# Search among crystals of the NiAs type for a crystal with a set minimum optical phonon frequency

The question addressed is which of 17 crystals of the NiAs type has a minimum optical phonon frequency of 56.87 cm⁻¹, within 4.00 cm⁻¹. The minimum optical phonon frequency is calculated one candidate at a time with HSE06 in the unnamed code.

The table below lists the known mean atomic mass of each candidate.

<table>
<tr><th>candidate</th><th>mean atomic mass (u)</th></tr>
<tr><td>CoSn</td><td>88.8</td></tr>
<tr><td>NbN</td><td>53.5</td></tr>
<tr><td>NiSn</td><td>88.7</td></tr>
<tr><td>NbS</td><td>62.5</td></tr>
<tr><td>PtSn</td><td>156.9</td></tr>
<tr><td>TiS</td><td>40.0</td></tr>
<tr><td>TiSn</td><td>83.3</td></tr>
<tr><td>TaS</td><td>106.5</td></tr>
<tr><td>RhSn</td><td>110.8</td></tr>
<tr><td>NbSe</td><td>85.9</td></tr>
<tr><td>AuPb</td><td>202.1</td></tr>
<tr><td>TiGe</td><td>60.2</td></tr>
<tr><td>VS</td><td>41.5</td></tr>
<tr><td>TiSi</td><td>38.0</td></tr>
<tr><td>NbTe</td><td>110.3</td></tr>
<tr><td>CoS</td><td>45.5</td></tr>
<tr><td>NiS</td><td>45.4</td></tr>
</table>

Earlier results for crystals of the NiAs type show that those with a higher mean atomic mass mostly have a lower minimum optical phonon frequency. This trend is used to guide the choice of candidates. A first calculation was made for TiSi, giving 174.34 cm⁻¹. The last result lies above the target, which points to a crystal with a higher mean atomic mass. PtSn, at 156.9 u, produces 78.95 cm⁻¹. From a straight line through the last two points, the target is expected at a mean atomic mass of about 184.4 u. The run was made for AuPb, whose mean atomic mass of 202.1 u is closest, giving 57.05 cm⁻¹. Since this crystal meets the target, it is taken as the result of the search, which required three runs.